At which pressure does the mean nearest-neighbour distance of Al2CoAg (Heusler) come to 2.612 Å, to within 0.003 Å? We answer this question with PET-OMat-S calculations in UPET 0.3.1. Runs may be carried out at 0, 2.5, 5, 7.5 and 10 GPa, and at no other settings.

Starting at 0 GPa, we obtain 2.627 Å. As the value found so far is too high and pressure usually brings the atoms closer together, the search continues with 2.5 GPa. The result at this setting is 2.611 Å. The result is within the tolerance, so the target of 2.612 Å is met and no further runs are needed. By interpolation between the runs, a value of precisely 2.612 Å would be expected at about 2.34 GPa.